Calculations with PET-OMat-S in UPET 0.3.1 determine which biaxial strain in the (0001) plane brings the density of WMo3N4 (P-3m1) to 10.2 g/cm³, within 0.1 g/cm³. For this search, runs are limited to 0, +1.5, +3 and +4.5 %.

A first calculation at 0 % gives 10.8 g/cm³. The current value is too high. Since stretching a crystal usually lowers its density, the next run moves to +3 %, which gives 10.4 g/cm³. The last two runs define a straight line that meets the target at about +4.5 %. At +4.5 %, the nearest setting available, the result is 10.2 g/cm³. This is within the tolerance of the target, and the search stops after three runs.

All runs are collected in the following table in chronological order.

| strain (%) | density (g/cm³) |
|---|---|
| 0 | 10.8 |
| 3 | 10.4 |
| 4.5 | 10.2 |